Which share of N replaced by C brings the volume per atom of TiN (rock salt) to 9.510 Å³, within 0.030 Å³, was established by successive PBEsol calculations with VASP 6.6.1. Calculations are available only at 0, 33.3, 66.7 and 100 %, so the search is confined to these settings.

Starting at 66.7 %, the calculation gives 9.690 Å³.

This is too high, and a single run does not show in which direction to move, so a second calculation is made at 0 %. It gives 9.302 Å³.

Drawing a straight line through the last two points suggests a setting of about 36 %. The calculation at 33.3 %, the nearest possible value, gives 9.495 Å³.

This is close enough to the target of 9.510 Å³, and the search ended after three runs.